**Ge7Sn (Amm2): adjusting share of Ge replaced by As to reach a set lattice parameter c**

The lattice parameter c of Ge7Sn (Amm2) should come to 11.6510 Å, within 0.0080 Å. The share of Ge replaced by As that achieves this is sought with r2SCAN in the unnamed code. Runs are possible only at 0, 3.57, 7.14 and 14.29 %.

Starting at 0 % yields 11.6054 Å. Already at an end of the range, the first run gave a value that is too low. That leaves settings on one side only. Next is 7.14 %, which gives 11.6922 Å. By a linear estimate, the target lies near 3.8 %. The next run uses the nearest setting, 3.57 %, and returns 11.6492 Å. Here the search ends, since the result is within the tolerance.